# Selecting one of the films that contain calcium by its ionisation energy

This section searches 11 films that contain calcium for an ionisation energy of 6.625 eV, with a tolerance of 0.100 eV. The ionisation energy is calculated for each candidate in turn, with r2SCAN in VASP 6.6.1. The candidates and their band gap, as found in earlier calculations, are as follows.

| candidate | crystal structure | film | band gap (eV) |
|---|---|---|---|
| Ca2TeSe(11-20) | R3m | 9.5 Å | 2.9 |
| CaCuSb(11-20) | P6_3/mmc | 4.4 Å | 1.3 |
| SrCaZn4P4(010) | C2/m | 4.0 Å | 2.0 |
| CaMoO4(001) | I4_1/a | 8.5 Å | 3.8 |
| SrCaTi2O6(100) | I-42m | 10.8 Å | 3.0 |
| Ca3H2I4(100) | I4/mmm | 8.9 Å | 3.7 |
| Ca2BrN(11-20) | R-3m | 5.5 Å | 0.9 |
| Ca2SF2(10-11) | P-3m1 | 9.0 Å | 1.5 |
| CaZn2Sb2(10-11) | P-3m1 | 6.8 Å | 0.8 |
| CaRu2O6(11-20) | P-31m | 10.4 Å | 0.3 |
| Ba2CaMoO6(110) | Fm-3m | 8.8 Å | 2.2 |

In earlier results for films that contain calcium, band gap and ionisation energy have mostly risen together, a larger band gap going with a higher ionisation energy. This helps decide which candidate to try.

For the first candidate, Ca2TeSe(11-20), the result is 5.390 eV.

The value falls short of the target. Next is CaMoO4(001), which has a larger band gap (3.8 eV), and it gives 7.747 eV.

A straight line through the last two results puts the target at a band gap of about 3.4 eV. Among the crystals left, Ca3H2I4(100) comes nearest, at 3.7 eV, and gives 6.600 eV.

This is the crystal the search was looking for, found after three runs.